For Cd5HgTe6 (C2/m), where does the change in volume per atom hit −6.0 %, to within 0.4 %, as we vary the pressure? We find out with PET-MAD-S 1.6 in UPET 0.3.1. We're limited here, because the only settings available for a run are 1, 2, 3 and 4 GPa.

First we try 3 GPa. That gives −9.4 %. We're too low, and we need a second point to see the trend, so we run at 4 GPa. The result is −10.8 %.

Following a straight line through the last two results lands us near 0.6 GPa. Running at the closest setting, 1 GPa, we get −3.7 %. A straight line through the last two runs reaches the target at about 2.0 GPa. The nearest setting we can use is 2 GPa, and it gives −6.2 %. That result is within the tolerance, and the search ends.